Candidates among crystals that contain sulfur for a specified density

Question: which of 8 crystals that contain sulfur reaches a density of 2.54 g/cm³, within 0.08 g/cm³? I compute candidates one by one using PET-OMat-S in UPET.

The table shows the mean atomic mass, which is known for all candidates.

```
candidate           mean atomic mass (u)
Sc2BeP2S (P-6m2)                      32
HfTiSi2S8 (I-4m2)                     45
Cd3HgTe2S2 (P3m1)                    107
Cd4TeSeS2 (P-4m2)                     90
SrAg2S2 (I4_1/amd)                    73
ZnSn3S4 (Pm-3m)                       69
PdPt3S4 (Fmmm)                       102
ZnAlCdAgS4 (I-4)                      55
```

Earlier results for crystals that contain sulfur show that those with a higher mean atomic mass mostly have a higher density. I use this to guide the choice. My first run is for SrAg2S2. The density is 4.98 g/cm³. The result is above the target. Next is Sc2BeP2S, whose mean atomic mass is lower at 32 u. It gives 2.51 g/cm³. This crystal meets the target, which ends the search after two runs.